### Candidates from films that contain cobalt with a target density of states near the Fermi level

Candidates: 8 films that contain cobalt. Target: a density of states near the Fermi level of 1.65 states/eV per atom, within 0.03 states/eV per atom. Method PBEsol, code VASP 6.6.1, one candidate per run. Earlier calculations give the mean nearest-neighbour distance of each candidate:

| candidate | crystal structure | film | mean nearest-neighbour distance (Å) |
|---|---|---|---|
| Al4Co3(010) | Cm | 4.1 Å | 2.347 |
| Ta2Co(101) | I4/mcm | 3.8 Å | 2.357 |
| CoIr2(100) | Immm | 4.0 Å | 2.469 |
| CoCuPt(11-20) | P3m1 | 5.3 Å | 2.404 |
| CoNiCu(11-20) | P3m1 | 4.9 Å | 2.364 |
| CoNiSiGe(110) | Pmm2 | 6.7 Å | 2.322 |
| Co2CuSi3(111) | – | 12 Å, Cu at the surface | 2.268 |
| AlCo2Si2(11-20) | P-3m1 | 7.8 Å | 2.276 |

Trend from earlier results, limited to films that contain cobalt: larger mean nearest-neighbour distance, mostly higher density of states near the Fermi level. Candidates are picked accordingly.

The first candidate is Ta2Co(101), with a calculated density of states near the Fermi level of 1.25 states/eV per atom. The value is below the target, so CoIr2(100) comes next. Its mean nearest-neighbour distance, 2.469 Å, is larger, and its result is 1.66 states/eV per atom. This is the crystal that was looked for, after two runs.